Finding a target Grüneisen parameter among crystals that contain zinc

This section looks for a Grüneisen parameter of 0.826, within 0.030, among 11 crystals that contain zinc. We compute the Grüneisen parameter of each candidate separately, with PBEsol in VASP.

The following table lists the shear modulus of the candidates. All values come from earlier calculations.

| candidate | structure | shear modulus (GPa) |
|---|---|---|
| Sr3CaZn2N4 | Amm2 | 38.7 |
| LiZnPtSn | F-43m | 29.3 |
| Zn4TeSe3 | P-43m | 27.5 |
| CdZnS2 | P-4m2 | 24.3 |
| MgZn2Se2S | I-4m2 | 23.1 |
| ZnCdSe2 | P-4m2 | 20.7 |
| ZnCdTeSe | Pmm2 | 19.0 |
| Li4Mg3ZnAs4 | P-43m | 38.4 |
| Zn3CdSe4 | Cm | 23.3 |
| MgZnS2 | P-4m2 | 24.1 |
| ZnIn2Se4 | I-4 | 18.9 |

Earlier work on crystals that contain zinc shows a trend. A higher shear modulus mostly comes with a larger Grüneisen parameter. The next candidate is chosen with this in mind.

1. We start with ZnCdTeSe. The calculated Grüneisen parameter is 0.693.
2. This lies below the target. We therefore try ZnCdSe2, whose shear modulus is higher, at 20.7 GPa. Its result is 0.639.
3. For ZnCdSe2, the value moved away from the target, contrary to the rule of thumb. The shear modulus alone does not decide the result. We continue. Since the result is too low, Zn3CdSe4 comes next. Its shear modulus of 23.3 GPa is higher. The calculation gives 0.655.
4. Since the result is too low, CdZnS2 comes next. Its shear modulus of 24.3 GPa is higher. The calculation gives 0.654.
5. The calculation for CdZnS2 moved away from the target. So the rule based on the shear modulus does not always hold. The search proceeds. Since the result is too low, Zn4TeSe3 comes next. Its shear modulus of 27.5 GPa is higher. The calculation gives 0.838.

This meets the target of 0.826, so the search ends here.